At which thickness of a film with (10-10) faces does the mean nearest-neighbour distance of Ru (hcp) come to 2.6455 Å, within 0.0020 Å? This was determined from MACE-MPA-0 calculations in MACE. Only the settings 4.7, 9.3, 14 and 18.6 Å are accessible in the present set of runs.

A first calculation at 4.7 Å results in 2.5959 Å. 9.3 Å was tried next, because the first run, made at the end of the range of settings, gave a value that was too low and left candidates on one side only. It gave 2.6342 Å.

That step was correct in direction but too short. At 18.6 Å, further on, the result is 2.6503 Å. The target lies between the results at 9.3 Å and 18.6 Å, so 14 Å was tried next. It gives 2.6454 Å. Since this result is within the tolerance, no further runs were needed. In total, the search took four runs.